# Screening crystals that contain aluminium for a target band gap

The task in this entry is to find, among 13 crystals that contain aluminium, one whose band gap is 3.9 eV within 0.2 eV. Each candidate is calculated separately with r2SCAN in GPAW. Before these calculations I relaxed the crystal structures with a different method, PBE. Each candidate's mean atomic mass is given below. These values are known before the search starts.

| candidate | structure | mean atomic mass (u) |
|---|---|---|
| Al2GaNi4Ge | P4/mmm | 53.9 |
| SrAl2Ga2 | Imm2 | 56.2 |
| ScAl2InO6 | R3 | 31.0 |
| GaAl3N4 | Pm | 25.8 |
| AlGaO3 | R32 | 28.9 |
| AlGaIn2O6 | R3 | 42.2 |
| AlIn4As5 | Cm | 86.1 |
| Al2Ga4SbPN4 | Cm | 45.1 |
| AlF3 | R-3c | 21.0 |
| AlIn2As3 | P3m1 | 80.2 |
| Al2Pt | antifluorite | 83.0 |
| Al2O3 | C2/m | 20.4 |
| AlIn3P4 | P-43m | 61.9 |

In earlier results for crystals that contain aluminium, crystals with a higher mean atomic mass mostly had a smaller band gap. I rely on this when picking the next candidate.

Beginning with SrAl2Ga2, I get 0.0 eV. The result stays under the target, so the next candidate should have a lower mean atomic mass. For AlF3, with 21.0 u, I get 8.6 eV. Drawing a straight line through the two latest results, I expect the target at a mean atomic mass of roughly 40.2 u. Among those left, AlGaIn2O6, at 42.2 u, is nearest, and I obtain 2.6 eV. A linear estimate from the last two results places the target near a mean atomic mass of 37.6 u. The closest remaining candidate is ScAl2InO6 (31.0 u). It gives 4.0 eV. With this result the crystal matches the target, and I stop.